The question for WAs2 (C2/m) is at which biaxial strain in the (010) plane its maximum zone-centre phonon frequency without LO shift reaches 283.97 cm⁻¹, within 2.00 cm⁻¹. We are answering it with PET-OMat-S calculations in UPET. For now, the set of settings we can run is limited to -1.2, 0, +1.2 and +2.4 %.

We started at −1.2 % and got 304.93 cm⁻¹.

A value that is too high from the very end of the range narrows things down to one side. Our next run therefore used +1.2 %, and it returned 283.01 cm⁻¹.

That is within the tolerance, so the search ends here after two runs.

An interpolation between the runs puts the setting for exactly 283.97 cm⁻¹ at about +1.09 %.